**The volume per atom as a selection criterion for crystals that contain germanium**

Which of 12 crystals that contain germanium has a volume per atom of 12.0 Å³, within 0.5 Å³? The volume per atom is calculated for one candidate at a time with revTPSS in VASP.

The following table lists the candidates with their mean atomic mass, which is known beforehand.

| candidate | structure | mean atomic mass (u) |
|---|---|---|
| Nb2Co2SiGe | P-4m2 | 67.40 |
| MgGeN2 | P2_1/c | 31.24 |
| ZrTiSiGe | Pmmm | 59.95 |
| Nb4Co4Si3Ge | P-43m | 63.69 |
| Ca2GeO4 | I4/mmm | 30.97 |
| Ge8Pb3C | Pm | 101.22 |
| Si3Ge4C | Pm | 48.35 |
| SrCuPdGe2 | I-4m2 | 80.57 |
| SrCuAuGe2 | I-4m2 | 98.68 |
| Ge8Sn3C | Pm | 79.10 |
| Ni3Pd3Si2Ge | P-6 | 69.35 |
| GePb2C | Pmn2_1 | 124.76 |

A guide for the search comes from earlier results for crystals that contain germanium. Within this group, a higher mean atomic mass mostly goes with a larger volume per atom.

Candidate 1 is ZrTiSiGe, giving 16.6 Å³. Because the last result exceeds the target, MgGeN2 is taken next for its lower mean atomic mass of 31.24 u. Its result is 12.3 Å³. The deviation is within the tolerance. The crystal sought has therefore been found after two runs.